Our task is to find, among 11 crystals that contain vanadium, a crystal with a formation energy of −1.28 eV/atom, within 0.05 eV/atom. Each candidate is calculated in turn with PBEsol, using GPAW. The table below gives the mean nearest-neighbour distance of every candidate, taken from earlier calculations.

| candidate | structure | mean nearest-neighbour distance (Å) |
|---|---|---|
| K2VAgSe4 | Fddd | 2.592 |
| V6SiGe | Pm-3 | 2.368 |
| VWSi2Ge2 | P4/mmm | 2.564 |
| ZrTiVN3 | P-3m1 | 2.123 |
| VAl2 | I4/mmm | 2.626 |
| VCuI2F | P2/m | 2.412 |
| VCo4W3P4 | Pm | 2.251 |
| NbVN2 | Pmm2 | 2.118 |
| Nb4VC2N3 | P-6m2 | 2.179 |
| VZn3 | Cu3Au type | 2.660 |
| VW2Si6 | Fmmm | 2.576 |

Our choice is guided by earlier results for crystals that contain vanadium, in which a larger mean nearest-neighbour distance mostly went along with a higher formation energy.

The first candidate is VCuI2F, and the calculation gives a formation energy of −0.77 eV/atom.

This is too high, so a crystal with a smaller mean nearest-neighbour distance is chosen next: Nb4VC2N3, with a mean nearest-neighbour distance of 2.179 Å. It gives −0.89 eV/atom.

As the last result is too high, we pick NbVN2, whose mean nearest-neighbour distance of 2.118 Å is smaller, and find −1.29 eV/atom.

With this result inside the tolerance, we have found the crystal we were looking for.